Using PBEsol in VASP 6.6.1, we search for the biaxial strain in the (111) plane that brings the volume per atom of AlFe3 (Fm-3m) to 11.535 Å³, accepting any result within 0.040 Å³. The available settings are -2, -1, 0, +1 and +2 %, and any answer must come from this list.

The first run, at 0 %, gives 11.344 Å³.

Our current value was too low. Physics helps here: stretching a crystal usually gives it more volume. That fixes the side of the next setting, +1 %, and the run there gave 11.523 Å³.

The value is within the tolerance, and we stopped the search at this point, after two runs in total.